**Locating a wanted density among crystals of space group R-3m that contain oxygen**

Calculations with MACE-MPA-0 in MACE 0.3.16 search 12 crystals of space group R-3m that contain oxygen for a density of 5.058 g/cm³, within 0.100 g/cm³, one candidate at a time.

We already know the mean atomic mass of every candidate and list it below.

```
candidate	mean atomic mass (u)
Cu3AuO2	70
Cu3AgO2	55
LaAuO2	92
LiBiO2	62
LiAg7O4	69
LaAgO2	70
Mg4CuO5	24
Sc4Cu3AgO8	38
NiAgO2	50
Na2Li2TeO	34
ZrNbO4	41
LaCuO2	59
```

Earlier results indicate that, within crystals of space group R-3m that contain oxygen, the density is mostly higher where the mean atomic mass is higher. This trend guides the selection.

The first candidate is Na2Li2TeO, and its density is 2.692 g/cm³. That is too low, so the next candidate has a higher mean atomic mass: LiAg7O4, at 69 u. It gives 6.340 g/cm³. That is too high, so the next candidate has a lower mean atomic mass: Cu3AgO2, at 55 u. It gives 6.291 g/cm³. The value lies above the target, and Sc4Cu3AgO8, with a lower mean atomic mass of 38 u, comes next. The calculation yields 4.692 g/cm³. The last two results, joined by a straight line, reach the target at a mean atomic mass of about 42 u. Next comes ZrNbO4, the closest left at 41 u, which gives 6.245 g/cm³. This search ends without success. Judging by the guiding rule and the results to date, the wanted crystal should show a mean atomic mass from 38 u to 41 u. The candidates not yet tried all lie outside that interval. The closest value comes from Sc4Cu3AgO8: 4.692 g/cm³.